Screening crystals of space group R-3c by volume per atom

Among 9 crystals of space group R-3c, the one with a volume per atom of 12.650 Å³, within 0.200 Å³, is sought. The volume per atom is calculated for one candidate at a time, with TPSS in VASP 6.6.1. The mean atomic mass of each candidate is available beforehand. It is shown here.

| candidate | mean atomic mass (u) |
|---|---|
| SrTiO3 | 36.70 |
| YAlO3 | 32.78 |
| SrZrO3 | 45.37 |
| MgCO3 | 16.86 |
| CaNbO3 | 36.20 |
| SrNbO3 | 45.70 |
| CsSrF3 | 55.50 |
| SrSnO3 | 50.87 |
| SrHfO3 | 62.82 |

It has been found for crystals of space group R-3c that, where the mean atomic mass is higher, the volume per atom is mostly larger as well. This guides the search.

The first candidate is SrSnO3. Its volume per atom comes out as 13.618 Å³. This is too high. So a crystal with a lower mean atomic mass is taken next: SrZrO3, with 45.37 u. It gives 14.105 Å³. The rule of thumb fails for SrZrO3. Its result lies further from the target. The mean atomic mass alone is not enough. The search proceeds. Since the value is too high, we pick a candidate with a lower mean atomic mass. That is CaNbO3, at 36.20 u, which yields 12.538 Å³. This crystal meets the requirement. The search is finished after three runs.